Target for SnO2 (rutile): a transverse strain of -0.48 %, within 0.10 %. I change the strain along [001] under uniaxial stress and calculate each setting with MACE-MPA-0 in MACE. I can only run the calculations at -3, -1.5, +1.5 and +3 %.

First setting tried: +3 %. Result: -1.07 %.
The current value is too low, and a crystal that is stretched in one direction usually shrinks across it. That points me to +1.5 %, which came out at -0.54 %.
Close enough to -0.48 %. Search done.